### Reaching a target volume per atom in LuPtSn (P-62m) by varying the biaxial strain in the (0001) plane

This study searches for the biaxial strain in the (0001) plane that brings the volume per atom of LuPtSn (P-62m) to 21.035 Å³, to within 0.020 Å³, using PET-MAD-S 1.6 calculations in UPET. Only the settings 0, +1, +2 and +3 % were available for the runs.

The search begins at 0 %, with a result of 20.715 Å³. At this point the result is too low. It is known that stretching a crystal usually gives it more volume. This points the search toward +2 %, where the value is 20.993 Å³. The last step brought the value closer but not far enough, so +3 % is tried next, with a result of 21.106 Å³. Both neighbouring settings, +2 % and +3 %, miss the tolerance, although the target of 21.035 Å³ lies between their results. The search therefore reports +2 % as the closest, with 20.993 Å³. Interpolating linearly between the two results gives an estimate of about +2.4 %.